# Which of the crystals of two elements meets a set density

The target was a density of 6.78 g/cm³, within 0.40 g/cm³, among 13 crystals of two elements. Calculations used PBE in VASP 6.6.1, one candidate at a time.

For all candidates, the mean atomic mass was known beforehand:

\begin{tabular}{lrr}
\hline
candidate & structure & mean atomic mass (u) \\
\hline
CuF & CsCl type & 41.3 \\
Ta4Sb & I4/mmm & 169.1 \\
RuSb3 & Cu3Au type & 116.6 \\
GeP3 & P4/mmm & 41.4 \\
Ta3Mo & P4\_122 & 159.7 \\
K3S2 & R-3c & 36.3 \\
KBr & R3m & 59.5 \\
CsP4 & P4/mmm & 51.4 \\
CsCo3 & Cu3Au type & 77.4 \\
Zr3O & Cu3Au type & 72.4 \\
MoP3 & ReO3 type & 47.2 \\
In8O11 & P1 & 57.6 \\
Zr2Mo & P6/mmm & 92.8 \\
\hline
\end{tabular}

Earlier data on crystals of two elements linked a higher mean atomic mass with a higher density in most cases. This relation, limited to crystals of two elements, directed the search.

First, RuSb3 was calculated. Its density came out as 8.54 g/cm³.

Since the value exceeded the target, Zr2Mo was chosen for its lower mean atomic mass of 92.8 u. Its result was 7.82 g/cm³.

Linear estimate of the mean atomic mass at the target: about 58.4 u. Nearest remaining candidate: In8O11 (57.6 u). Result: 6.90 g/cm³.

This was the crystal sought, and the search for 6.78 g/cm³ ended after three runs.